The task: find, among 12 crystals of three elements, a crystal whose mean nearest-neighbour distance equals 2.621 Å to within 0.040 Å. PBE calculations in VASP handle one candidate at a time.

Each candidate comes with a known mean atomic mass, listed below.

| candidate | structure | mean atomic mass (u) |
|---|---|---|
| Ti6CN5 | C2/m | 31 |
| HfSi3C4 | P3m1 | 39 |
| Li2MgPb | P6_3/mmc | 61 |
| Ga3AlAs4 | Pm | 67 |
| HgAsSe2 | R-3m | 108 |
| CsHf2P2 | I4/mmm | 110 |
| Al5Ga3Au4 | P-42m | 94 |
| ScFeO3 | R3c | 30 |
| SiGe3O8 | P2/m | 31 |
| Mg2Zn3Te5 | R3m | 88 |
| Si10GeSn | Cm | 39 |
| BaCaO2 | P4/mmm | 52 |

Earlier results on crystals of three elements guide the search. In that group, crystals whose mean atomic mass is higher mostly have a larger mean nearest-neighbour distance.

We start with SiGe3O8, which gives 1.854 Å. Since the value is too low, we choose Al5Ga3Au4, with a higher mean atomic mass of 94 u, and obtain 2.622 Å. That matches the target 2.621 Å within the tolerance, and the search stops at this crystal after two runs.